For ZnSe (wurtzite), we search for the pressure that gives an elastic constant C33 of 145 GPa, within 1 GPa. Each run uses PBEsol in VASP. We can run the calculations only at 0, 1, 2, 3 and 4 GPa.

We start at 0 GPa and get 124 GPa.

Our first run sits at an extreme setting, and its value comes out too low. Only settings on one side remain, so we try 2 GPa next, which gives 135 GPa.

From the last two runs, a linear estimate gives about 3.8 GPa. The nearest setting we can use is 4 GPa, and it gives 145 GPa.

The run at 4 GPa gives 145 GPa and so meets the target of 145 GPa.